A search over the share of Cl replaced by Se for the distance to the site's neighbours of SrCl2 (fluorite)

The distance to the site's neighbours of SrCl2 (fluorite) depends on the share of Cl replaced by Se, and the task is to find the setting at which it equals 3.033 Å within 0.006 Å. All calculations use PBE in SIESTA 5.4.2. For this question, the available settings are 0, 6.25, 12.5 and 25 %. Runs at any setting in between cannot be made.

The initial run is made at 6.25 % and gives 3.106 Å. With the value above the target and only one run available, it is not clear in which direction to proceed, so the setting is tried at 12.5 % as well. This gives 3.116 Å. The result moved away from the target rather than towards it. A run on the other side, at 0 %, gives 3.030 Å. With this result the target of 3.033 Å is met within the tolerance, and the search ends. If the results are interpolated, the setting for exactly 3.033 Å comes out at roughly 0.25 %.